The aim is to find, among 11 crystals that contain calcium, one with a volume per atom of 33.9 Å³ to within 0.8 Å³. Candidates are calculated one after another using PBE in VASP 6.6.1.

Listed below is the mean atomic mass of each candidate, known before the search.

<table>
<tr><th>candidate</th><th>mean atomic mass (u)</th></tr>
<tr><td>CaC2 (I4/mmm)</td><td>21.4</td></tr>
<tr><td>CaLa2Zr (P-3m1)</td><td>102.3</td></tr>
<tr><td>CaZn8Cr4 (I4/mmm)</td><td>59.3</td></tr>
<tr><td>Ca3Sc2Ni13 (R-3m)</td><td>54.1</td></tr>
<tr><td>Ca3PbO (Pm-3m)</td><td>68.7</td></tr>
<tr><td>CaMgCuS3 (P-62m)</td><td>37.4</td></tr>
<tr><td>Ca2Fe5B4 (Fmmm)</td><td>36.6</td></tr>
<tr><td>Ca3Al2FeSi3 (P6_3/mmc)</td><td>34.9</td></tr>
<tr><td>BaCaSO (R3m)</td><td>56.4</td></tr>
<tr><td>Ca6InAu (C2/m)</td><td>69.0</td></tr>
<tr><td>CaCd2Co9 (P4/mbm)</td><td>66.3</td></tr>
</table>

Previous results show a trend within crystals that contain calcium: a higher mean atomic mass mostly goes with a larger volume per atom. The search uses this to choose. Calculation begins with BaCaSO, which gives 22.9 Å³. A higher mean atomic mass is needed after this low result, and CaLa2Zr, at 102.3 u, is calculated next, giving 33.9 Å³. That crystal meets the target of 33.9 Å³, and the search stops here.